A target minimum direct gap of 0.93 eV, with a tolerance of 0.01 eV, is set for Pb2SeS (single layer). The required biaxial strain in its plane is located by calculations with WC+SOC in FLEUR MaX-R8.1. The crystal structures had been relaxed beforehand with PBEsol. Only the settings -1.5, -0.75, 0, +0.75 and +1.5 % are available for runs.

The first run, at 0 %, gives 0.97 eV. The value exceeds the target. Since the direction is not known from a single run, a second run is made at +1.5 %, giving 1.09 eV. By linear estimate, the target should be reached at about −0.50 %. The next run is therefore made at −0.75 %, which gives 0.93 eV. With this, 0.93 eV is reached within the tolerance, and no further setting is tried.

All runs are reported below in the sequence in which they were performed.

| strain (%) | minimum direct gap (eV) |
|---|---|
| 0 | 0.97 |
| 1.5 | 1.09 |
| −0.75 | 0.93 |